Search among crystals of three elements for a target maximum zone-centre phonon frequency without LO shift

Among 10 crystals of three elements, one with a maximum zone-centre phonon frequency without LO shift of 732.99 cm⁻¹ is sought. The tolerance is 20.00 cm⁻¹. Calculations use LDA in SIESTA 5.4.2 and cover one candidate per run. Earlier calculations give the mean nearest-neighbour distance for every candidate. The table lists them.

| candidate | structure | mean nearest-neighbour distance (Å) |
|---|---|---|
| MgPbSe2 | R-3m | 2.83 |
| GaCuO2 | R-3m | 1.86 |
| Ga2SiTe | P3m1 | 2.47 |
| KNbO3 | cubic perovskite | 2.14 |
| Ga3Pb2S2 | R-3m | 2.81 |
| LiInO | P4/mmm | 2.13 |
| ScRe6Ge6 | P6/mmm | 2.61 |
| Tl4SnS4 | P-43m | 2.72 |
| TaWS4 | P-6m2 | 2.42 |
| ZrHf3O8 | P-42m | 2.05 |

Guide for the search: earlier results for crystals of three elements. In these, the maximum zone-centre phonon frequency without LO shift is mostly lower where the mean nearest-neighbour distance is larger.

The search starts with LiInO. The calculated maximum zone-centre phonon frequency without LO shift is 388.82 cm⁻¹.

The result falls short. The search moves to a smaller mean nearest-neighbour distance. The candidate is GaCuO2, at 1.86 Å. The result is 741.76 cm⁻¹.

This crystal matches the target of 732.99 cm⁻¹. The search is complete after two runs.